We run VASP 6.6.1 with r2SCAN on GaBAs2 (R3m) and change the biaxial strain in the (0001) plane until the volume per atom lands on 17.94 Å³, within 0.03 Å³. The runs are limited to -2.25, -1.5, -0.75 and 0 %, and nothing in between.

At −2.25 %, our first calculation gives 17.47 Å³. Right now we are too low. Here the physics helps: stretching a crystal usually gives it more volume. That points us to −1.5 %, which gives 17.69 Å³.

Fitting a straight line to the last two results, we land at roughly −0.65 %. The closest setting is −0.75 %, and there we get 17.92 Å³. We are within the tolerance now, so we can stop. In total it takes three runs.